At which biaxial strain in the (001) plane does the band gap of AlInAs2 (P-4m2) come to 0.32 eV, within 0.01 eV? This is determined here by calculations with PBEsol, carried out in PySCF. The geometries of the crystals come from an earlier relaxation with PBE. Only the settings 0, +1, +2 and +3 % were available for the runs.

A first calculation at 0 % returns 0.42 eV. The opening run sat at one end of the available settings, and the value it produced was too high. The remaining candidates all lie on one side, so +2 % comes next. Its result is 0.36 eV. A straight line through the last two runs reaches the target at about +3.3 %. The nearest available setting is +3 %, which gives 0.33 eV. The value is close enough to the target, and the search ends after three runs.

The table below lists all runs described above, in the order in which they were made.

```json
[
  {"strain (%)": 0, "band gap (eV)": 0.42},
  {"strain (%)": 2, "band gap (eV)": 0.36},
  {"strain (%)": 3, "band gap (eV)": 0.33}
]
```